Calculations with PBEsol in VASP determine the pressure at which the linear thermal expansion coefficient at 300 K of V (bcc) comes to 6.2 ×10⁻⁶/K, within 0.1 ×10⁻⁶/K. The available settings are limited to 0, 3, 6 and 12 GPa.

At 0 GPa, the first result is 8.1 ×10⁻⁶/K. The starting setting lay at the limit of the range, and its value exceeded the target. All remaining candidates lay on one side of it. 6 GPa was tried next and gave 7.0 ×10⁻⁶/K. A straight line through the last two runs reaches the target at about 10.4 GPa. The nearest available setting, 12 GPa, gives 6.2 ×10⁻⁶/K. The target of 6.2 ×10⁻⁶/K is met within the tolerance, and the search is complete.